**Among crystals that contain magnesium, a crystal with the right elastic constant C13**

Calculations with PBEsol in VASP 6.6.1, one candidate at a time, are used to find which of 12 crystals that contain magnesium has an elastic constant C13 of 20.05 GPa, allowing 3.00 GPa.

Each candidate's formation energy has been calculated before, and those values are collected below.

| candidate | structure | formation energy (eV/atom) |
|---|---|---|
| MgZnO2 | P3m1 | −2.1006 |
| MgHgS2 | P3m1 | −0.7860 |
| Mg2ZnCd2Te5 | R3m | −0.5461 |
| Sr2MgS3 | P-3m1 | −1.8974 |
| MgAl2Se4 | I-42m | −0.9342 |
| Mg2ZnCdO4 | R-3m | −1.9946 |
| MgGaInSe4 | R3m | −0.6466 |
| SrMg2Si2 | P-3m1 | −0.0669 |
| MgScHC | P4/mmm | −0.3565 |
| MgTlBi | P4/nmm | −0.1657 |
| Mg3TeSe2 | I-4m2 | −1.0693 |
| MgTe3 | P-42_1m | −0.2281 |

Past results for crystals that contain magnesium suggest that a higher formation energy mostly comes with a lower elastic constant C13. The search leans on that tendency when picking candidates. The search starts with Sr2MgS3, which gives 39.52 GPa. That is too high, so the next candidate should have a higher formation energy: Mg3TeSe2, with −1.0693 eV/atom. It gives 38.48 GPa. Being too high, the result points towards a higher formation energy, so MgGaInSe4 is tried next. Its formation energy is −0.6466 eV/atom, and it yields 30.02 GPa. Following a straight line through the last two points leads to a formation energy of about −0.1485 eV/atom. The best match left is MgTlBi, with −0.1657 eV/atom, and the calculation returns 19.05 GPa. This time the result is 19.05 GPa, so MgTlBi meets the target after four runs.